To find the strain along [001] under uniaxial stress at which the transverse strain of Al4CoNi2Cu (Pmmm) comes to -0.485 % within 0.060 %, we ran PBEsol calculations in VASP. Runs were only possible at -1.5, -0.75, +0.75 and +1.5 %.

The first run, at -1.5 %, gave 0.566 %. Because a crystal that is stretched in one direction usually shrinks across it and the last result was too high, the next setting followed directly: -0.75 %. Its run gave 0.276 %.

A linear estimate from the last two runs gave about +1.22 %. At +1.5 %, the nearest available setting, the result was -0.600 %. Since the target fell between the values at -0.75 % and +1.5 %, we tried +0.75 %, which lies between them, and got -0.302 %. Neither +0.75 % nor +1.5 % gave a result within the tolerance, although -0.485 % lay between their results and no setting exists between them. The nearer one was +1.5 %, at -0.600 %. Interpolating linearly gave roughly +1.21 % for the target.